Which of 9 crystals of the Cu3Au type that contain palladium has an elastic constant C44 of 151 GPa, within 4 GPa? The elastic constant C44 is calculated with PBEsol in VASP 6.6.1, one candidate at a time. For each candidate, the formation energy is known from earlier calculations. The table shows these values.

```
candidate	formation energy (eV/atom)
LuPd3	-0.94
PdRu3	0.23
TiPd3	-0.67
PdRh3	0.10
Pd3Ir	0.13
PdIr3	0.18
VPd3	-0.24
Co3Pd	0.08
Pd3Pb	-0.30
```

Earlier results for crystals of the Cu3Au type that contain palladium show that a higher formation energy mostly goes with a higher elastic constant C44. This guides the choice among these candidates.

For the first candidate, VPd3, the elastic constant C44 is 127 GPa.

This is too low. The next candidate should have a higher formation energy. Co3Pd, at 0.08 eV/atom, gives 149 GPa.

Its result lies within the tolerance of the target value, 151 GPa. This crystal is the one sought.